The aim is to find, among 10 crystals that contain nitrogen, one with a maximum zone-centre phonon frequency without LO shift of 570.0 cm⁻¹, to within 10.0 cm⁻¹. Candidates are calculated one after another with MACE-MPA-0, using MACE. Below, the candidates are listed with their known mean atomic masses.

```
candidate,structure,mean atomic mass (u)
LuTiN2,P4/mmm,62.71
Nb7MoN8,Pmm2,53.65
YNbSN2,P-6m2,48.38
Hf5NbC3N3,P3m1,88.62
B3AsPN,Cm,25.39
CuBC4N4,P-43m,17.84
Zr2Nb3CN4,Immm,52.92
Ti3AlN4,C2/m,28.33
Al5GaN6,P31m,24.06
Zr2CrN3,I4/mmm,46.08
```

To choose among the candidates, we use what earlier results show for crystals that contain nitrogen: a higher mean atomic mass mostly comes with a lower maximum zone-centre phonon frequency without LO shift.

The search begins with CuBC4N4, whose maximum zone-centre phonon frequency without LO shift is 2289.1 cm⁻¹. The result is too high. We move to a crystal with a higher mean atomic mass, Hf5NbC3N3 (88.62 u), which gives 523.9 cm⁻¹. Too low, so a lower mean atomic mass is wanted next. LuTiN2, with 62.71 u, gives 563.4 cm⁻¹. That matches the target 570.0 cm⁻¹ within the tolerance, and the search ends after three runs.